## Matching a target shear modulus among crystals that contain gallium

Question: which of 9 crystals that contain gallium reaches a shear modulus of 47 GPa, within 1 GPa? Candidates are taken one by one and calculated with PBE+D3(BJ) in SIESTA 5.4.2. The mean nearest-neighbour distance of each candidate is known from earlier calculations:

```
candidate      structure  mean nearest-neighbour distance (Å)
GaP          zinc blende                               2.3717
GaInAsN       I2_12_12_1                               2.2063
AlGa2In2Sb5         Imm2                               2.7054
Ga4SbAsP2          P-42m                               2.4482
GaAs         zinc blende                               2.4778
Ga4As3P            P-43m                               2.4254
AlGaIn2O6          P-6m2                               1.9780
Ga2TeSe            P-6m2                               2.5341
Ga2TeSe            P-3m1                               2.5300
```

In previous results for crystals that contain gallium, the shear modulus is mostly lower when the mean nearest-neighbour distance is larger. That trend guides which candidate to try.

We start with AlGaIn2O6. Its shear modulus comes out as 76 GPa.

Above the target. Next is GaP, with a mean nearest-neighbour distance of 2.3717 Å, which is larger. The calculation gives 55 GPa.

A linear estimate through the last two points gives a mean nearest-neighbour distance of about 2.5217 Å. The remaining crystal closest to that is Ga2TeSe (P-3m1), at 2.5300 Å. It comes out at 19 GPa.

The linear estimate from the last two results is a mean nearest-neighbour distance of about 2.4069 Å. The closest remaining candidate is Ga4As3P (2.4254 Å). It gives 45 GPa.

After four runs, the search ends without a match. The results so far, together with the rule that guided the search, place the wanted mean nearest-neighbour distance between 2.3717 Å and 2.4254 Å, but none of the untried candidates falls in that range. The closest result was that of Ga4As3P, at 45 GPa.